Screening crystals that contain silicon by density

Among 13 crystals that contain silicon, we seek one with a density of 14.48 g/cm³, allowing a deviation of 0.30 g/cm³. Each candidate is calculated separately with LDA, using GPAW. The following table lists the candidates together with their mean atomic masses, which were available beforehand.

```
candidate,mean atomic mass (u)
TiTaSi4 (F222),56.86
HfPtSi (Pnma),133.89
Si7Sn (P3m1),39.41
Ni4Si3Ge (R3),48.96
TaAl5Si2C4 (P-3m1),35.01
TaSi (I-4m2),104.52
Ti2PtIrSi4 (Pm),74.42
TaSiC2 (Pm),58.26
ZrPd2Si2 (I4/mmm),72.05
HfSi5N8 (I-4),30.78
TaSi2 (P6_222),79.04
ZrCo6Si2Ge4 (P-6m2),60.89
Si5Ge3 (P-43m),44.79
```

In earlier results for crystals that contain silicon, a higher density mostly appears together with a higher mean atomic mass, and the search used this relation to decide which candidates to calculate.

The first candidate is Si5Ge3, which gives 3.61 g/cm³.

That result is too low, so the next candidate is a crystal with a higher mean atomic mass: HfPtSi, whose mean atomic mass is 133.89 u. It gives 14.36 g/cm³.

This crystal is the one that was looked for, and the search stopped here.